To find the biaxial strain in the (001) plane that brings the density of VAlSe4 (I-4) to 4.40 g/cm³ (tolerance 0.01 g/cm³), we ran a series of PBEsol calculations in GPAW. Only the settings -2.4, -1.2, 0, +1.2 and +2.4 % are accessible in the present set of runs.

We started at 0 %, which gives 4.34 g/cm³. At this stage the result was too low. It is known that stretching a crystal usually lowers its density, so -2.4 % was chosen next, giving 4.47 g/cm³.

At -1.2 %, the setting closest to the linear estimate of -1.1 %, the result is 4.40 g/cm³. Since this result is within the tolerance, no further runs were needed. In total, the search took three runs.